This section concerns the share of Cs replaced by K needed for the density of Cs2Se3 (Cmc2_1) to reach 3.90 g/cm³, within a tolerance of 0.04 g/cm³. I ran PBE calculations in VASP at successive settings. Calculations can be carried out only at the following settings: 0, 25, 50, 75 and 100 %.

I started the search at 50 %, which gave 3.74 g/cm³. With the result below the target and no direction yet known, I tried 25 % next, which gave 3.89 g/cm³. With this value inside the tolerance, I stopped the search after two runs in total.